We looked for the pressure at which the mean nearest-neighbour distance of HfPtTe4 (P2/m) comes to 2.8087 Å, allowing a tolerance of 0.0009 Å. Each run used rVV10 in VASP 6.6.1. Bear in mind that we can only look at 0, 1, 2 and 4 GPa, since those are the settings for which runs can be done here.

At 1 GPa, the starting point, the result is 2.8135 Å. The value so far is too high. Since pressure usually brings the atoms closer together, the next setting to try is 4 GPa, which gives 2.8008 Å. A straight line through the last two runs reaches the target at about 2.1 GPa. The nearest available setting is 2 GPa, which gives 2.8088 Å. This is within the tolerance of the target, so the search stops here after three runs.